Calculations at the PBEsol level in VASP were used to locate the pressure at which Mg4CuAs3 (P-6m2) attains a density of 4.2 g/cm³, to within 0.1 g/cm³. Runs can be carried out only at 0, 2, 4 and 6 GPa, with no intermediate settings.

A first calculation at 2 GPa gives a value of 4.0 g/cm³.

It is known that pressure raises the density. As the value reached so far is too low, the search moves to the side this points to, where 4 GPa gives 4.2 g/cm³. The value is within the tolerance, which ends the search.